## Selecting from films with (001) faces by work function

Which of 11 films with (001) faces has a work function of 4.42 eV, within 0.08 eV? To answer this, we calculate the work function with WC in SIESTA, one candidate at a time. Earlier calculations already give the mean nearest-neighbour distance of each candidate, as listed in the table below.

\begin{tabular}{lrrr}
\hline
candidate & crystal structure & film & mean nearest-neighbour distance (Å) \\
\hline
FeCo(001) & Cmme & 7.9 Å & 2.3756 \\
Mg3Cu2O5(001) & – & 10 Å, Cu at the surface & 2.1092 \\
ZrHfAg(001) & – & 12 Å, Hf at the surface & 2.9491 \\
SnAs(001) & rock salt & 17.1 Å & 2.8415 \\
AgW2(001) & Fmmm & 6.9 Å & 2.7056 \\
PdSi(001) & Pnma & 12.3 Å & 2.4337 \\
NiGe(001) & Pnma & 8.5 Å & 2.3473 \\
ZrTiAg(001) & – & 12 Å, Ti at the surface & 2.8586 \\
SrSi2(001) & P4\_332 & 9.7 Å & 2.6456 \\
Al2CoNi(001) & P2\_1 & 13.7 Å & 2.3771 \\
TiAl2(001) & I4\_1/amd & 18.1 Å & 2.7240 \\
\hline
\end{tabular}

Among films with (001) faces, earlier results show a general pattern: where the mean nearest-neighbour distance is larger, the work function is mostly smaller. This helps guide the search. First we calculate AgW2(001) and obtain 5.44 eV. This is too high, so a crystal with a larger mean nearest-neighbour distance comes next: ZrHfAg(001), with 2.9491 Å. It gives 3.39 eV. Joining the last two results with a straight line points to a mean nearest-neighbour distance near 2.8268 Å. The closest remaining candidate is SnAs(001), at 2.8415 Å, which yields 4.40 eV. Since the result lies within the tolerance of the target, this is the crystal we were searching for.